Finding a crystal with a set minimum direct gap among crystals of space group C222

Among 15 crystals of space group C222, I am looking for one with a minimum direct gap of 1.26 eV, within 0.10 eV. I calculate the minimum direct gap one candidate at a time with PBE in VASP 6.6.1.

Before choosing, I collected the mean nearest-neighbour distance of each candidate from earlier calculations, as shown in the following table.

```
candidate,mean nearest-neighbour distance (Å)
TiGe2O6,1.76
TiC2O6,1.43
Y2TaNbO8,2.03
ZrHfGe2O8,1.95
TiSi2O6,1.65
TiSn3O8,2.02
ZrC2O6,1.45
Zr2GeO6,1.85
Zr2HfGeS8,2.47
Zn6Te4SeS,2.55
HfTi2O6,1.83
ZnBeCd3Te4Se,2.61
GePb2O6,1.90
Al6P5N,2.21
ZnCd3HgTe4Se,2.73
```

For crystals of space group C222, the minimum direct gap is mostly smaller where the mean nearest-neighbour distance is larger, according to earlier results. This guided my choice.

Starting with ZnCd3HgTe4Se, I get 0.23 eV for the minimum direct gap. Since the result is too low, I moved to Zr2HfGeS8, whose mean nearest-neighbour distance is smaller at 2.47 Å. The result is 0.59 eV. From a linear estimate over the last two runs, the mean nearest-neighbour distance should be about 1.99 Å. The closest remaining candidate is TiSn3O8 at 2.02 Å, which gives 2.38 eV. Drawing a straight line through the two latest results suggests a mean nearest-neighbour distance of roughly 2.30 Å. The closest remaining crystal is Al6P5N, at 2.21 Å, which yields 1.22 eV. This crystal meets the target of 1.26 eV, and I stopped the search here.